There are 16 crystals of space group P4/mmm to choose from. We want one whose longitudinal speed of sound is 6.03 km/s, to within 0.10 km/s. The longitudinal speed of sound is calculated for each candidate in turn, with MACE at the MACE-MPA-0 level.

Earlier calculations give the mean nearest-neighbour distance of each candidate. The table below lists them.

| candidate | mean nearest-neighbour distance (Å) |
|---|---|
| SrCaTa2O6 | 2.182 |
| Co2NiIr | 2.535 |
| Fe2NiCuPt4 | 2.664 |
| AlGaFe2 | 2.499 |
| Ta3Cr5 | 2.596 |
| In3Ni9C | 2.348 |
| CaMgHf2P4 | 2.661 |
| GaCo4Ru3 | 2.571 |
| CsPbBrCl2 | 3.138 |
| KYTi2O6 | 2.097 |
| LaV2AgO6 | 2.096 |
| TaCo2Ru | 2.640 |
| MnFe2Ni | 2.485 |
| Sc2PI3 | 2.837 |
| Ba2Zr3SnO9 | 2.285 |
| MnFe5Co4 | 2.469 |

For crystals of space group P4/mmm, earlier results link mean nearest-neighbour distance and longitudinal speed of sound. As the mean nearest-neighbour distance rises, the longitudinal speed of sound usually falls. The choice follows that link. The first candidate is Fe2NiCuPt4. Its longitudinal speed of sound comes out as 4.63 km/s. Since the value is too low, we look for a smaller mean nearest-neighbour distance. In3Ni9C has 2.348 Å. It gives 5.23 km/s. This is too low. So we pick a crystal with a smaller mean nearest-neighbour distance: SrCaTa2O6, at 2.182 Å. It gives 6.05 km/s. This crystal matches the target within the tolerance. The search is done.